## Selecting from cadmium-doped crystals by change in volume per atom

Which of 11 cadmium-doped crystals has a change in volume per atom of 0.74 %, within 0.06 %? We calculate the change in volume per atom for one candidate at a time, with HISS in the unnamed plane-wave code.

We already know the distance to the site's neighbours of every candidate from earlier calculations. Here they are.

```
candidate    crystal structure                      defect  mean distance to neighbours (Å)
MgHg3Te4                 I-42m  Cd-doped, cell of 32 atoms                           2.8228
TiAlCu2                Heusler  Cd-doped, cell of 32 atoms                           2.6612
Sc6In2O                  Fm-3m  Cd-doped, cell of 36 atoms                           3.1829
In2Pt             antifluorite  Cd-doped, cell of 24 atoms                           2.8002
InPt7                    Fm-3m  Cd-doped, cell of 64 atoms                           2.8001
Zn3Hg2Se5                  R3m  Cd-doped, cell of 30 atoms                           2.6387
MgIn7                    Fm-3m  Cd-doped, cell of 32 atoms                           3.3169
MgHgS2                      Cm  Cd-doped, cell of 32 atoms                           2.5273
Bi                        R-3m  Cd-doped, cell of 32 atoms                           3.3935
ZnGeSb2                  I-42d  Cd-doped, cell of 32 atoms                           2.7511
Zn2Sn2SbAs3                 C2  Cd-doped, cell of 32 atoms                           2.6497
```

Among cadmium-doped crystals, a larger distance to the site's neighbours mostly goes with a smaller change in volume per atom, as earlier results show. This guides our next pick. The search begins with Cd-doped Bi, at a change in volume per atom of -0.12 %. We need a higher value, so we move to a smaller distance to the site's neighbours. Cd-doped MgHg3Te4 has 2.8228 Å and gives 0.03 %. Below the target. Next comes Cd-doped MgHgS2, with a smaller distance to the site's neighbours of 2.5273 Å. It gives 0.71 %. This is the crystal we are looking for, so the search ends.